For Si3N4 (P6_3/m), a maximum gap near the Fermi level of 2.678 eV is wanted, within 0.050 eV. The share of Si replaced by Pb that gives it is found from BLYP calculations in VASP. Relaxation of the structures was done beforehand, with HSE06. Available settings: 0, 4.17, 8.33 and 16.67 %. No other settings can be run.

First, 4.17 % is tried. It gives 2.840 eV. This is too high. From one run, the direction is not known. So a second run is made at 0 %. It gives 4.536 eV.

That step led away from the target. The next run is made at 8.33 %, giving 2.707 eV. The target of 2.678 eV is therefore reached within the tolerance. The search stops here.